The following question is considered: which of 11 crystals that contain silicon has a minimum direct gap of 1.4 eV, within 0.2 eV? The minimum direct gap is obtained with LDA in CP2K, one candidate after another. The geometries had been obtained in advance by relaxation with PBEsol.

The candidates are listed below together with their mean atomic mass, which is already known.

| candidate | structure | mean atomic mass (u) |
|---|---|---|
| Ti3SiO8 | C2 | 25 |
| MgSiAs2 | I-42d | 51 |
| Si2GeSnO8 | C2 | 31 |
| SiGe5Sn3C9 | P31m | 48 |
| Cd2Si2Sb3P | C2 | 85 |
| Si3CO8 | R3m | 19 |
| Zr3Si3N8 | R3 | 34 |
| TiSi5C6 | P3m1 | 22 |
| Sc2Si2O7 | C2/m | 23 |
| SiGeAs2O | Cc | 53 |
| Na2Zn2SiSe | P4mm | 47 |

For crystals that contain silicon, a higher mean atomic mass has mostly been found to go with a smaller minimum direct gap in earlier results, and the choice of the next candidate is guided accordingly.

1. The first candidate is Si3CO8, for which a minimum direct gap of 5.2 eV is obtained.
2. A crystal with a higher mean atomic mass is needed because the last value is too high. The choice falls on SiGeAs2O (mean atomic mass 53 u), which gives 1.0 eV.
3. From a straight line through the two most recent results, a mean atomic mass of about 50 u is expected to meet the target. The next candidate is MgSiAs2, whose mean atomic mass of 51 u comes closest, and the result is 1.4 eV.

With this, the crystal that was sought has been found.